At which thickness of a film with (110) faces does the minimum direct gap of SrCaTe2 (P4/mmm) come to 1.727 eV, within 0.006 eV? Calculations with LDA in GPAW are used to answer this. Each structure had first been relaxed with r2SCAN. Calculations are available only at the following settings: 9.7, 12.9, 16.2 and 19.4 Å.

At 9.7 Å, the first run yields 1.772 eV.

The first run was made at a setting at one end of the range, and its value was too high, so only settings on one side remain. The next run therefore uses 12.9 Å, which gives 1.730 eV.

That is close enough to 1.727 eV, and no further runs are made. In total two runs were needed.